For Mg2Zn3Cd3O8 (P3m1), which strain along [0001] under uniaxial stress brings the transverse strain to 0.95 %, within 0.09 %? Each trial is a PBEsol calculation in VASP. The available settings are -2.4, -1.2, +1.2 and +2.4 %. There are no runs at any other setting.

At -1.2 %, the result is 0.48 %. Current value: too low. The physics says that a crystal that is stretched in one direction usually shrinks across it, so the next setting is -2.4 %, and it yields 0.98 %. That is close enough to 0.95 %, within the tolerance, so the search ends after two runs.